Locating the biaxial strain in the (0001) plane at which Cd3TeSe2 (P3m1) reaches a set density

Using CP2K with LDA, we vary the biaxial strain in the (0001) plane for Cd3TeSe2 (P3m1) until its density comes to 5.661 g/cm³, within 0.009 g/cm³. We can run the calculation at 0, +1, +2 and +3 %, but not at any other setting.

At 0 %, the first result is 5.846 g/cm³. The current result is too high, and stretching a crystal usually lowers its density. The search accordingly continues with +1 % and obtains 5.785 g/cm³. A straight line through the last two runs reaches the target at about +3.0 %. The nearest available setting is +3 %, which gives 5.662 g/cm³. With this, the target is met and the search is complete.